Locating, among crystals of space group Amm2, a crystal of given formation energy

Among 12 crystals of space group Amm2, I looked for one with a formation energy of -0.75 eV/atom within 0.10 eV/atom, calculating the formation energy with PBEsol in the unnamed plane-wave code for one candidate at a time.

Earlier calculations provide the mean nearest-neighbour distance for each of the candidates. These values are collected in the table below.

```
candidate	mean nearest-neighbour distance (Å)
ScZrAg5Hg	2.91
Ti5NbO10	1.93
La2ZnSi	2.82
Al2In2AsP3	2.43
ZrTi2VSi8	2.49
La2AuPt3Sn4	2.80
KScNb2O6	2.07
Ag6Au2Pb6BiSb	2.92
GdYGe2	2.80
Ti2CoNiSi2	2.39
SrTi2PbO6	2.01
Ti3Nb3Si4	2.50
```

Among crystals of space group Amm2, a larger mean nearest-neighbour distance has in earlier calculations mostly gone together with a higher formation energy, and I relied on this to choose the next candidate.

The search opened with SrTi2PbO6, which yielded -2.82 eV/atom. The result lies below the target, which calls for a larger mean nearest-neighbour distance. I took La2AuPt3Sn4, at 2.80 Å, and its calculation gave -0.78 eV/atom. This matches the target of -0.75 eV/atom within the tolerance, so the search ended here after two runs.